Using r2SCAN in VASP, I vary the biaxial strain in the (001) plane until the density of states near the Fermi level of TiTa2Nb2Ru5 (P4/mmm) is 1.16 states/eV per atom to within 0.02 states/eV per atom. My runs have to be done at one of -1.5, 0, +1.5 and +3 %.

Run 1 at 0 %: 0.82 states/eV per atom. That falls short of the target. I needed a second point to see the direction and took +1.5 %: 0.92 states/eV per atom. Right direction, not far enough. Next is +3 %, further on, which gives 1.17 states/eV per atom. This is within tolerance, so the search ends after three runs. Between the runs, an interpolation puts exactly 1.16 states/eV per atom at about +2.94 %.